Task: determine the biaxial strain in the (001) plane for which the density of GaAl3N4 (Cm) equals 4.08 g/cm³ to within 0.01 g/cm³, using PBEsol calculations in VASP. The available settings are -1.2, 0, +1.2 and +2.4 %. Runs cannot be performed anywhere else.

We start at +2.4 % and obtain 3.90 g/cm³. The value so far is too low. Since stretching a crystal usually lowers its density, the next setting to try is 0 %, which gives 4.01 g/cm³. A straight line through the last two runs reaches the target at about -1.5 %. The nearest available setting is -1.2 %, which gives 4.08 g/cm³. That is close enough to the target, so we stop here.